Using the biaxial strain in its plane to reach a target mean nearest-neighbour distance for TaWMoS6 (single layer)

Using PBEsol in the unnamed code, we will search for the biaxial strain in its plane at which the mean nearest-neighbour distance of TaWMoS6 (single layer) comes to 2.4177 Å, allowing a deviation of 0.0010 Å. For this question, the allowed settings are -1.2, 0, +1.2 and +2.4 %. A run at any other setting is not possible.

To begin, a run at +1.2 % yields 2.4091 Å. So far the value is too low. Since stretching a crystal usually moves its atoms apart, the next setting should lie on the side this points to, so we try +2.4 %. It gives 2.4170 Å. This result is close enough to the target of 2.4177 Å, and the search stops here after two runs.